## Biaxial strain in the (0001) plane required for a target mean nearest-neighbour distance in WMoSe2S2 (P3m1)

The task is to find the biaxial strain in the (0001) plane at which the mean nearest-neighbour distance of WMoSe2S2 (P3m1) reaches 2.4860 Å, within 0.0008 Å. This is determined by calculations with GFN1-xTB in tblite. Calculations are available only at the following settings: -0.75, 0, +0.75 and +1.5 %.

The first run, at -0.75 %, gives 2.4694 Å. So far the value is too low. It is known that stretching a crystal usually moves its atoms apart. The next setting is therefore +0.75 %, which gives 2.4804 Å. A straight line through the last two points meets the target at about +1.51 %, so the next run is at +1.5 %, the nearest available setting. It gives 2.4863 Å. This is within the tolerance, and the search ends.